Which of 10 crystals that contain hafnium has a band gap of 0.79 eV within 0.10 eV? To answer this, candidates were calculated one after another using LDA as implemented in Quantum ESPRESSO. The structures employed here were taken from earlier relaxations performed with PBE+D3(BJ). For all candidates, the mean atomic mass is available beforehand, as listed below.

\begin{tabular}{lrr}
\hline
candidate & structure & mean atomic mass (u) \\
\hline
ZrHfS4 & C2/m & 66.33 \\
Hf2Te3Se & P3m1 & 136.46 \\
HfSb2H2O6 & P-3m1 & 47.27 \\
HfReSe2S2 & P3m1 & 97.79 \\
HfWSe3S & P3m1 & 105.22 \\
HfTi3N4Cl4 & Cmm2 & 43.33 \\
HfIN & R-3m & 106.47 \\
HfSnTe4 & P-3m1 & 134.60 \\
HfTiCl8 & P2 & 51.00 \\
ZrHfCl8 & P2 & 55.33 \\
\hline
\end{tabular}

Previous results for crystals that contain hafnium show a general tendency for the band gap to be smaller when the mean atomic mass is higher, and candidates were chosen with this in mind.

We began with ZrHfCl8, obtaining a band gap of 3.48 eV.

This is too high, so a crystal with a higher mean atomic mass was chosen next: HfSnTe4, with a mean atomic mass of 134.60 u. It gives 0.00 eV.

The last two results, connected by a straight line, point to a mean atomic mass of around 116.60 u. Of those remaining, HfIN lies nearest at 106.47 u and yields 0.85 eV.

This crystal is therefore the one sought, and the search ends here.